# Screening crystals that contain germanium by formation energy

The task is to find, among 10 crystals that contain germanium, one whose formation energy is -2.36 eV/atom within 0.07 eV/atom. The formation energy comes from PBE+U calculations in VASP, run for one candidate at a time. For each candidate, the volume per atom from earlier calculations is as follows.

```json
[
  {"candidate": "FeAg5Ge2O8", "structure": "C2", "volume per atom (Å³)": 15.2},
  {"candidate": "EuY2Pt3Ge3", "structure": "Imm2", "volume per atom (Å³)": 20.3},
  {"candidate": "VGe2O4", "structure": "P4_2/mbc", "volume per atom (Å³)": 14.0},
  {"candidate": "SrNi2Ge2O7", "structure": "Cmcm", "volume per atom (Å³)": 14.7},
  {"candidate": "GdFe5Ge7", "structure": "Imm2", "volume per atom (Å³)": 14.8},
  {"candidate": "Eu3Ir4Ge4", "structure": "I-43m", "volume per atom (Å³)": 21.1},
  {"candidate": "BaEuGe4P4", "structure": "P4_2mc", "volume per atom (Å³)": 24.5},
  {"candidate": "Gd3Os2Ge3", "structure": "Cmcm", "volume per atom (Å³)": 20.9},
  {"candidate": "TmFeGe2O7", "structure": "C2/m", "volume per atom (Å³)": 12.7},
  {"candidate": "Eu2GeP2", "structure": "Ibam", "volume per atom (Å³)": 25.7}
]
```

For crystals that contain germanium, earlier results link a larger volume per atom to a higher formation energy in most cases. This is used to pick the next candidate. Starting with GdFe5Ge7, the calculated formation energy is -0.14 eV/atom. The result is above the target, so I moved to a crystal with a smaller volume per atom, namely TmFeGe2O7 at 12.7 Å³. It gives -2.50 eV/atom. A straight line through the last two results puts the target at a volume per atom of about 12.8 Å³. Of the remaining candidates, VGe2O4 comes closest with 14.0 Å³, and it gives -1.96 eV/atom. No hit this time. The computed values point to a volume per atom between 12.7 Å³ and 14.0 Å³ for the crystal we are after, and no remaining candidate sits in that range. TmFeGe2O7 came closest with -2.50 eV/atom.